## Matching a target effective hole mass within a set of crystals that contain oxygen

We want to find which of 12 crystals that contain oxygen has an effective hole mass of 2.235 mₑ, within 0.100 mₑ. We calculate the effective hole mass for one candidate at a time with PBE+D3(BJ) in CP2K. For the geometry, we rely on a prior relaxation with PBEsol.

Each candidate's band gap is known from earlier calculations. The values are as follows.

| candidate | band gap (eV) |
|---|---|
| GaBSO2 (Ima2) | 1.602 |
| MgZn2Cd2O5 (Cm) | 0.518 |
| GaAuO3 (Cc) | 1.280 |
| BiSbO4 (P2_1/c) | 1.460 |
| MgZn4O5 (Cm) | 1.134 |
| NaP2HO6 (R32) | 1.769 |
| CaCO3 (R-3c) | 5.096 |
| Li4TeSeO8 (Amm2) | 2.715 |
| TlCu7O4 (C2/m) | 0.489 |
| Rb2Ag2SiGeO6 (C2) | 1.504 |
| Cd4SiSnO8 (I-4) | 1.047 |
| MgCO3 (R-3c) | 5.029 |

The choice follows a trend from earlier results. In crystals that contain oxygen, the effective hole mass is mostly larger when the band gap is larger.

For the first candidate, MgZn2Cd2O5, we obtain 0.376 mₑ. Because the result is too low, we move to a larger band gap and choose Li4TeSeO8 (2.715 eV). Its result is 2.437 mₑ. To bring the result down, we look for a crystal with a smaller band gap. NaP2HO6, at 1.769 eV, gives 2.254 mₑ. This matches 2.235 mₑ within the tolerance, so the search ends here after three runs.